We search 12 crystals of space group P-4m2 that contain germanium for a longitudinal speed of sound of 7.33 km/s, within 0.20 km/s. Candidates are calculated one by one with PET-OMAD-S in UPET 0.3.1.

Each candidate's volume per atom, taken from earlier calculations:

```
candidate,volume per atom (Å³)
Hf2Ni2GeSn,17.3
Si7Ge,20.3
GePb2C,24.5
GeC3,8.5
GeSiC2,11.1
GeSn4C3,18.6
Li2Al2SiGe,17.3
Si2GeC,15.0
Hf2SiGeS2,16.5
SiGe2Sn,24.6
SiGe2Pb,25.9
Ge2SnPb,30.1
```

Earlier results on crystals of space group P-4m2 that contain germanium show volume per atom and longitudinal speed of sound moving in opposite directions in most cases. So a larger volume per atom points to a lower longitudinal speed of sound.

First comes GeSiC2, with a result of 9.31 km/s. That is too high. So we take a crystal with a larger volume per atom: Hf2SiGeS2, at 16.5 Å³. It gives 5.26 km/s. Assuming a straight line through the last two results, the target lies at a volume per atom of about 13.7 Å³. We pick Si2GeC, whose volume per atom of 15.0 Å³ is closest, and get 7.30 km/s. This crystal fits. No further candidate is needed.